This search aimed to find the biaxial strain in the (001) plane that brings the density of SiGe2 (C2/m) to 4.371 g/cm³, within 0.005 g/cm³. All runs used PET-MAD-S 1.6 in UPET. Runs were only possible at -0.5, 0, +0.5 and +1 %.

The search began at 0 %. The result was 4.388 g/cm³.

Because stretching a crystal usually lowers its density and the last result was too high, the next setting followed directly: +0.5 %. Its run gave 4.361 g/cm³. Neither 0 % nor +0.5 % gave a result within the tolerance, although 4.371 g/cm³ lay between their results and no setting exists between them. The nearer one was +0.5 %, at 4.361 g/cm³. Interpolating linearly gave roughly +0.31 % for the target.